Screening films with (010) faces for a prescribed electron affinity

A crystal with an electron affinity of 2.57 eV within 0.08 eV is sought among 14 films with (010) faces. The calculations, performed one candidate at a time, employ PBE in VASP. Structural relaxation preceded the present calculations and was carried out with r2SCAN. The following table gives the band gap of the candidates, taken from previous calculations.

```
candidate          crystal structure              film  band gap (eV)
Al2GaAs3(010)                   Imm2            12.1 Å           1.07
Si5Sn(010)                      Imm2  17.8 Å, H-capped           0.53
NaNO2(010)                      Imm2             8.1 Å           1.78
AlGaAsP(010)                      Cm            11.8 Å           1.09
Sc4AlGaN6(010)                  C2/m             9.2 Å           1.08
Ta2O5(010)                      Pmmn            19.5 Å           1.08
ScAlIn2N4(010)                    Cm             8.5 Å           1.16
AlGa3As2P2(010)                   Cm             9.8 Å           0.91
Ga3In3Sb2As4(010)                 Cm            19.2 Å           0.27
Li3Al2GaO6(010)                 C2/m             8.5 Å           3.46
ZrHfO4(010)                     Pmmn             7.1 Å           3.55
Y2Si2O7(010)                  P2_1/c             5.4 Å           3.72
Tl3AsSe2S(010)                    Cm             9.6 Å           1.35
Nb2O5(010)                      Pmmn             6.4 Å           1.93
```

Among films with (010) faces, previous calculations indicate that a larger band gap generally accompanies a smaller electron affinity, and the selection is made accordingly.

Calculation of the electron affinity of Ga3In3Sb2As4(010), the first candidate, gives 4.23 eV.

This result is too high, so a crystal with a larger band gap is chosen next: Nb2O5(010), with a band gap of 1.93 eV. It gives 3.87 eV.

With the result too high, Y2Si2O7(010) is selected for its larger band gap (3.72 eV). Its calculated value is 2.37 eV.

A linear estimate places the target at a band gap of about 3.48 eV. Among the candidates still available, Li3Al2GaO6(010) (3.46 eV) lies nearest and returns 2.55 eV.

With this result, the desired crystal has been found after four runs in total.